The aim is to find the biaxial strain in the (111) plane at which the volume per atom of CsPbBr3 (cubic perovskite) equals 43.45 Å³, within a tolerance of 0.06 Å³. The calculations use PET-OMat-S in UPET. The set of settings at which calculations were possible is limited to -2, -1, 0, +1 and +2 %.

Calculated at 0 %, the value is 43.33 Å³. Given that the present result is too low, and given that stretching a crystal usually gives it more volume, the appropriate next setting is +1 %. It gives 43.62 Å³. Between the adjacent settings 0 % and +1 % the result passes the target of 43.45 Å³, but neither lies within the tolerance. The nearest result is that of 0 %, namely 43.33 Å³. By linear interpolation, the target would be reached at about +0.4 %.